Target: a density of 5.33 g/cm³ for In5As3P2 (R3m), within 0.01 g/cm³. I vary the biaxial strain in the (11-20) plane and calculate with PET-OMAD-S, using UPET. My choice is limited to -1.5, -0.75, 0, +0.75 and +1.5 %.

I begin with 0 % and get 5.28 g/cm³. The value so far is too low. Since stretching a crystal usually lowers its density, I moved to −1.5 %, which gave 5.38 g/cm³. The last two points, joined by a straight line, put the target near −0.75 %. Closest available: −0.75 %. It gives 5.33 g/cm³. That is within the tolerance, so I stop here.